In this section I look among 8 films that contain lead for one whose ionisation energy is 7.115 eV, to within 0.080 eV. Each candidate was calculated in turn with PBEsol, using the unnamed code.

The table below gives the mean nearest-neighbour distance for each candidate, as obtained in earlier calculations.

<table>
<tr><th>candidate</th><th>crystal structure</th><th>film</th><th>mean nearest-neighbour distance (Å)</th></tr>
<tr><td>ZrTiPb2O6(010)</td><td>Amm2</td><td>16.0 Å</td><td>2.03</td></tr>
<tr><td>Pb5Te2Se2S(010)</td><td>R3m</td><td>6.6 Å</td><td>2.80</td></tr>
<tr><td>Pb3Te2S(100)</td><td>I4/mmm</td><td>4.5 Å</td><td>2.90</td></tr>
<tr><td>CdPbAsP(010)</td><td>Cc</td><td>8.6 Å</td><td>2.57</td></tr>
<tr><td>CdPb4Te5(110)</td><td>I4/m</td><td>7.1 Å</td><td>2.93</td></tr>
<tr><td>Ba6Sn3Pb3S4O14(100)</td><td>–</td><td>9 Å, S at the surface</td><td>2.23</td></tr>
<tr><td>WPbO4(001)</td><td>I4_1/a</td><td>14.9 Å</td><td>1.92</td></tr>
<tr><td>PbS(001)</td><td>rock salt</td><td>5.9 Å</td><td>2.66</td></tr>
</table>

My choice is guided by earlier results for films that contain lead, in which those with a larger mean nearest-neighbour distance mostly show a lower ionisation energy.

For PbS(001), the first candidate, I obtain 4.431 eV.

Too low. The next choice is therefore ZrTiPb2O6(010), with a smaller mean nearest-neighbour distance of 2.03 Å. Its result is 5.475 eV.

The result is below the target. Moving to a smaller mean nearest-neighbour distance, I took WPbO4(001), at 1.92 Å, which gives 7.070 eV.

This is the crystal I was looking for, so the search ends here, after three runs.